# A search over pressure for a target minimum direct gap in CdCu2SiSe2S2 (Fmm2)

This protocol describes a search for the pressure at which the minimum direct gap of CdCu2SiSe2S2 (Fmm2) equals 1.445 eV within 0.007 eV. All runs use G0W0@r2SCAN in VASP 6.6.1. Before these calculations, all structures were relaxed with HSE06. Each run must use one of the settings 0, 0.5, 1 and 2 GPa. Other settings are not available.

The first run, at 0 GPa, gives 1.411 eV. The first run used a setting at one end of the available range, and its result came out too low. Only settings on one side are left to try, so the next run uses 1 GPa. It gives 1.485 eV.

A straight line through the two latest points gives about 0.46 GPa. We run the nearest available setting, 0.5 GPa, and get 1.447 eV. With this, the target of 1.445 eV is met within the tolerance, and the search stops.